At which shear strain between [100] and [001] does the minimum direct gap of Al3Ga3AsP5 (P1) come to 1.31 eV, within 0.02 eV? Calculations with PBE in Quantum ESPRESSO 7.5 give the answer. Calculations are available only at the following settings: 0, +1.5, +3 and +4.5 %.

The first run, at 0 %, gives 1.63 eV. With the first run at the edge of the range and its value too high, there is just one direction left. We continue with +1.5 % and obtain 1.54 eV. The last two runs, joined by a straight line, point to about +5.3 %. The nearest available setting is +4.5 %. It gives 1.30 eV. This is within the tolerance, so the search stops here.